## CdTiO3 (R-3): pressure required for a target lattice parameter c

At which pressure does the lattice parameter c of CdTiO3 (R-3) come to 14.6674 Å, within 0.0200 Å? This is determined with PBEsol in VASP 6.6.1. Computations were restricted to 0, 2, 4, 6 and 8 GPa.

The calculation at 0 GPa comes first and gives 14.8485 Å. As pressure usually shortens the lattice parameters and the result so far is too high, the search moves to 2 GPa, giving 14.7541 Å. A linear estimate from the last two runs puts the target at about 3.8 GPa. The nearest setting available is 4 GPa, which gives 14.6623 Å. This lies within tolerance, so the search stops after three runs.